Which of 15 phosphorus-doped crystals reaches a substitution energy of 1.881 eV? A deviation of up to 0.200 eV is accepted. The candidates are calculated one after the other, using r2SCAN+rVV10 in the unnamed code.

The following table gives the change in volume per atom of the candidates. These values come from earlier calculations.

```
candidate,crystal structure,defect,change in volume (%)
GeSnBi4Te8,C2/m,"P-doped, cell of 28 atoms",-2.842
Ga2In2TeSe3,Cm,"P-doped, +1% biaxial strain in the (100) plane, cell of 32 atoms",-1.672
Ca2SnO4,Pbam,"P-doped, cell of 28 atoms",5.426
SrBi2O4,C2/m,"P-doped, cell of 28 atoms",10.662
SiSnTe,P4/nmm,"P-doped, cell of 24 atoms",-2.131
YCuO2,R-3m,"P-doped, cell of 52 atoms",1.583
WMoTe2S2,P-6m2,"P-doped, −1.6% biaxial strain in the (0001) plane, cell of 24 atoms",-1.133
ZrHf2Ta3N6,P3m1,"P-doped, cell of 48 atoms",2.165
Ge2Sb2Te5,P-3m1,"P-doped, cell of 36 atoms",-0.507
PbSbS2Br,C2/m,"P-doped, cell of 30 atoms",-0.497
Zr3TiTe7Se,P3m1,"P-doped, cell of 36 atoms",-1.449
GeBi2Te4,R-3m,"P-doped, cell of 28 atoms",-2.982
V2O5,Pmmn,"P-doped, cell of 28 atoms",5.914
Cu2O,Pn-3m,"P-doped, cell of 48 atoms",-0.140
Cu2ZnSnS4,I-4,"P-doped, cell of 32 atoms",1.103
```

Earlier results for phosphorus-doped crystals show a trend. Those with a larger change in volume per atom mostly have a higher substitution energy. This guides the choice of candidates. Run 1: P-doped WMoTe2S2. Result: 1.325 eV. The value lies below the target. So the next candidate should have a larger change in volume per atom. P-doped PbSbS2Br is chosen, at -0.497 %. Its result is 1.863 eV. This crystal matches the target of 1.881 eV. The search is complete after two runs.